### Solving for the pressure at which AlP (zinc blende) reaches a target mean nearest-neighbour distance

The pressure is varied for AlP (zinc blende). The aim is a mean nearest-neighbour distance of 2.3696 Å, with a tolerance of 0.0020 Å. VASP computes each run with PBEsol. The search is limited to the settings 0, 1.5, 3 and 6 GPa.

A run at 3 GPa comes first. It returns 2.3437 Å. The value so far is too low. We know that pressure usually brings the atoms closer together. The next setting is therefore 0 GPa. It gives 2.3690 Å. This matches the target of 2.3696 Å within the tolerance. The search ends after two runs.